# Crystals that contain manganese screened for a target net spin moment per atom

Which of 14 crystals that contain manganese has a net spin moment per atom of 0.84 μB, within 0.06 μB? To answer this, the net spin moment per atom was calculated for one candidate at a time with r2SCAN in VASP. Structural relaxation had been carried out separately with PBEsol, prior to the calculations reported here. Listed below is the density of states near the Fermi level for each candidate, as known from earlier calculations.

| candidate | structure | DOS within 0.2 eV of the Fermi level (states/eV per atom) |
|---|---|---|
| MnFeCoNi | P2/m | 0.848 |
| Mn3Fe3Sn2 | P-6m2 | 0.694 |
| SrMnAuAs2 | I-4m2 | 0.244 |
| Mn6PtRuN2 | P4/mmm | 0.681 |
| MnCoNi3Pt3 | P4mm | 0.602 |
| Mn3Sn | P6_3/mmc | 0.911 |
| MnMoP2 | P-3m1 | 0.455 |
| MnFe3B4 | Pm | 0.541 |
| MnNi | CsCl type | 0.555 |
| Mn2NiPdSb2 | R3m | 0.292 |
| MnCoPdPt | P4mm | 0.647 |
| Mn2GaB | Pmn2_1 | 0.447 |
| MnAl2Cu | P4/mmm | 0.387 |
| Mn2FeNi | P2/m | 1.225 |

Earlier results for crystals that contain manganese show that those with a higher density of states near the Fermi level mostly have a larger net spin moment per atom. This trend guided the choice of candidates.

Calculation starts with Mn2NiPdSb2, which gives 1.37 μB.

As the value is above the target, SrMnAuAs2 is chosen next for its lower density of states near the Fermi level of 0.244 states/eV per atom, and it gives 0.83 μB.

Because this result lies within the tolerance, this crystal is the one sought, identified after two runs.